Among 12 crystals of three elements, we look for an effective electron mass of 0.12 mₑ with a tolerance of 0.03 mₑ. The effective electron mass of each candidate is calculated with GLLB-SC in GPAW 26.7.0, one at a time. The structures used here are not relaxed with the same method. They were relaxed earlier with r2SCAN.

The following table gives the minimum direct gap of the candidates, taken from earlier calculations.

| candidate | structure | minimum direct gap (eV) |
|---|---|---|
| ScAlN2 | Pca2_1 | 3.7 |
| CaSnO3 | cubic perovskite | 4.9 |
| MgCd5S6 | P31m | 2.9 |
| SrGe6N8 | Imm2 | 5.2 |
| AlBN2 | Pca2_1 | 7.6 |
| MgSnO3 | Pnma | 4.7 |
| CaGeN2 | R-3m | 3.0 |
| ZrHf3O8 | P-42m | 7.7 |
| Mg4TeSe3 | P-43m | 4.3 |
| ZnHgS2 | P6_3mc | 1.2 |
| Si14GeSn | P-42m | 0.6 |
| CdHgS2 | Cm | 1.1 |

For crystals of three elements, earlier results give a useful rule: when the minimum direct gap is larger, the effective electron mass is mostly larger too. The choice below follows this rule.

The first calculation is for CaSnO3 and gives 0.27 mₑ.

Too high. Following the rule of thumb, we pick Mg4TeSe3, with a smaller minimum direct gap of 4.3 eV. The result is 0.28 mₑ.

The result for Mg4TeSe3 moved away from the target, against the rule of thumb. So the minimum direct gap does not decide everything. The search continues. To lower the result, we choose a smaller minimum direct gap. The candidate CaGeN2 (3.0 eV) gives 0.38 mₑ.

For CaGeN2, the value went the wrong way, contrary to the rule of thumb. This shows that the minimum direct gap is not the only factor. We continue. To lower the result, we choose a smaller minimum direct gap. The candidate CdHgS2 (1.1 eV) gives 0.10 mₑ.

This result is within the tolerance, so this is the crystal being sought.